# Screening crystals of space group C222 for a target band gap

This entry searches 8 crystals of space group C222 for one with a band gap of 3.483 eV, within 0.100 eV. Each candidate is calculated in turn with PBE in GPAW 26.7.0 with local orbitals. Each candidate's mean atomic mass is already available, as listed here.

| candidate | mean atomic mass (u) |
|---|---|
| Ti2SnO6 | 34.5 |
| CuAuSn8 | 121.0 |
| HfNbGe2O8 | 45.4 |
| Ta2NbGe6 | 99.0 |
| ZrTi2O6 | 31.4 |
| Ti2CO6 | 22.6 |
| Ti2GeO6 | 29.4 |
| Ti2NbVO8 | 30.6 |

For crystals of space group C222, earlier results point to a simple pattern: the mean atomic mass and the band gap tend to move in opposite directions. A higher mean atomic mass mostly means a smaller band gap, and the choice follows from that.

A first calculation for Ti2SnO6 yields a band gap of 3.331 eV. That is too low, so the next candidate has a lower mean atomic mass: ZrTi2O6, with 31.4 u. It gives 3.494 eV. So this is the crystal in question, and the search stops after two runs.